In this exercise, the density of 12 crystals of space group P3m1 is calculated one candidate at a time, using PBE in VASP, until one comes within 0.20 g/cm³ of 2.81 g/cm³. The following table gives the known mean atomic mass for each candidate.

```
candidate	mean atomic mass (u)
MgCd	68
Cd3HgS4	83
NiCu2AuSn4	107
CoNi2Ir3Si3	93
SiGe2Sn	73
ZrSi3Ge2C2	43
ZnCd2S3	64
Mg8TeSe3S4	43
ScInO3	42
Cd2SnTeSe2	105
LiCuCl2	35
Zn8Se3S5	58
```

Earlier results for crystals of space group P3m1 show that those with a higher mean atomic mass mostly have a higher density, and we use this to guide the choice. Our first candidate, Zn8Se3S5, gives 4.45 g/cm³. Since the value is too high, we try ScInO3, whose mean atomic mass is lower at 42 u. The result is 5.65 g/cm³. Contrary to the rule of thumb, ScInO3 takes us further from the target. Clearly the mean atomic mass does not decide everything, but we carry on. Since the value is too high, we try LiCuCl2, whose mean atomic mass is lower at 35 u. The result is 2.88 g/cm³. This crystal meets the requirement, so no further candidates need to be checked.